We determine at what biaxial strain in the (001) plane the volume per atom of Y3Au3Sb4 (I-43d) comes to 23.2 Å³ within a tolerance of 0.1 Å³. The calculations are carried out with PBEsol in VASP. The setup permits computations at -2.4, -1.2, 0, +1.2 and +2.4 %, and no further settings are included in the series.

At +1.2 %, the starting point of the search, the result is 23.8 Å³.

As the current result is too high and stretching a crystal usually gives it more volume, the search continues on the side this indicates, with 0 %. That run gives 23.5 Å³.

From a straight line through the last two points, the target should lie at about -1.2 %. The closest setting that can be used is -1.2 %, which yields 23.2 Å³.

That is close enough to the target, so the search stops at this point, having taken three runs.